The aim was to find the biaxial strain in the (11-20) plane that brings the density of SiGe (R3m) to 3.942 g/cm³, within 0.006 g/cm³. The calculations used Tersoff in LAMMPS. No setting other than -0.5, 0, +0.5 and +1 % is accessible to the calculations.

The initial run at -0.5 % resulted in 3.959 g/cm³. So far the result is too high. It is known that stretching a crystal usually lowers its density. The search therefore moves to +0.5 %. There the value is 3.902 g/cm³.

A straight line through the last two runs reaches the target at about -0.20 %. The nearest available setting is 0 %, which gave 3.930 g/cm³. No available setting meets the tolerance. The results for -0.5 % and 0 %, two adjacent settings, lie on either side of 3.942 g/cm³. The better of these is 0 %, giving 3.930 g/cm³. Interpolating linearly between them, the target would be reached at about -0.21 %.